## Ionisation energy of films with (010) faces: locating a target value

Which of the 11 films with (010) faces has an ionisation energy of 5.9 eV, within 0.1 eV, is found by calculating candidates in turn with LDA in SIESTA. The structures used here are those relaxed with PBE. Earlier calculations give the band gap for each candidate, as listed below.

\begin{tabular}{lrrr}
\hline
candidate & crystal structure & film & band gap (eV) \\
\hline
AlGaTlP3(010) & Imm2 & 8.0 Å & 1.080 \\
MgSiN2(010) & Pna2\_1 & 16.2 Å & 3.072 \\
Zn4SeS3(010) & Cm & 5.9 Å & 2.470 \\
YScN2(010) & C2/m & 8.3 Å & 0.282 \\
Ba2Sn(010) & Pnma & 11.4 Å & 0.389 \\
Al6SbAs4P(010) & Cm & 12.3 Å & 0.855 \\
GeSn(010) & P2\_1/m & 8.8 Å, H-capped & 0.500 \\
K2Au2GeSe4(010) & Fddd & 7.0 Å & 1.861 \\
Si2GeN4(010) & P2\_1/m & 4.5 Å & 0.537 \\
Ge2SiN4(010) & P2\_1/m & 6.1 Å & 1.264 \\
Si7Ge(010) & Cmm2 & 9.5 Å, H-capped & 0.671 \\
\hline
\end{tabular}

Earlier results for films with (010) faces show that those with a larger band gap mostly have a higher ionisation energy. This guides the choice of the next candidate.

1. We start with AlGaTlP3(010). The result is 5.3 eV.
2. Too low, so a larger band gap is chosen: K2Au2GeSe4(010), at 1.861 eV. Result: 5.3 eV.
3. Since the value is below the target, we move to a larger band gap and take Zn4SeS3(010), whose band gap is 2.470 eV. The result is 6.2 eV.

The search ends without a match. From the results so far and the rule that guided the search, the wanted crystal should have a band gap between 1.861 eV and 2.470 eV, but none of the untried candidates falls in that interval. The closest result was that of Zn4SeS3(010), at 6.2 eV.